For ScInN2 (P2/m), we searched for the share of Sc replaced by Al at which the density equals 6.611 g/cm³ to within 0.006 g/cm³, using PBEsol as implemented in VASP. Only the settings 0, 33.3, 66.7 and 100 % are accessible in these calculations.

We started at 100 %, which gives 6.706 g/cm³.

Because the first run was made at an extreme setting and its value came out too high, the search can move in one direction only. With 66.7 %, the result is 6.609 g/cm³.

The run at 66.7 % gives 6.609 g/cm³, which is close enough to 6.611 g/cm³. This took two runs in all.

An interpolation between the runs places the exact target of 6.611 g/cm³ at about 67.4 %.